Using FLEUR MaX-R8.1 with PBE, we search for the biaxial strain in the (001) plane that brings the minimum direct gap of ZrTiO4 (I-4m2) to 2.502 eV within 0.008 eV. Before the calculations, each crystal structure was relaxed with PBEsol. Runs can be carried out only at -1, 0, +1 and +2 %, with no intermediate settings.

We start at 0 % and obtain 2.562 eV. The value is too high. To learn which way to move, a second run at -1 % is made, giving 2.633 eV. Drawing a straight line through the last two results points to about +0.8 %. The run at +1 %, closest to this, gives 2.507 eV. This lies within the tolerance, and the search ends after three runs.

The complete sequence of runs is given in the table below.

| strain (%) | minimum direct gap (eV) |
|---|---|
| 0 | 2.562 |
| -1 | 2.633 |
| 1 | 2.507 |